### A search through crystals that contain titanium for a wanted value of density

Among 15 crystals that contain titanium, one with a density of 9.319 g/cm³, within 0.200 g/cm³, is to be found. Candidates are calculated one by one with PET-OMAD-S in UPET. We already know the mean atomic mass of all candidates:

```
candidate         structure  mean atomic mass (u)
Ti3Sn              P6_3/mmc                  65.6
TiVN2                  R-3m                  31.7
TiAlCuIr              F-43m                  82.7
HfTiNbC3               I4mm                  59.2
Ti3Ni4                  R-3                  54.1
Y2Ti2O7               Fd-3m                  35.0
TiInAg2             Heusler                  94.6
TiAlCu                 I4mm                  46.1
Ti4W5                 P-3m1                 123.4
Ti4Al3In               Cmmm                  48.4
Ti2SiC                 Imm2                  34.0
TiNbAlC               P-6m2                  44.9
TiGa3                I4/mmm                  64.3
CaTiO3     cubic perovskite                  27.2
LiTiPd2             Heusler                  66.9
```

For crystals that contain titanium, earlier results suggest that the density tends to be higher when the mean atomic mass is higher. We let this guide the search. We start with Ti3Ni4. The calculation gives 7.090 g/cm³. Since the value is too low, we look for a higher mean atomic mass. TiAlCuIr, at 82.7 u, gives 9.989 g/cm³. From a straight line through the last two results we estimate a mean atomic mass of 76.1 u. The nearest candidate left is LiTiPd2, with 66.9 u, giving 7.907 g/cm³. After three runs, the search ends without finding the crystal. The rule we followed and the values already computed point to a mean atomic mass somewhere between 66.9 u and 82.7 u. None of the remaining candidates lies in that window. Of all the results, that of TiAlCuIr came closest, at 9.989 g/cm³.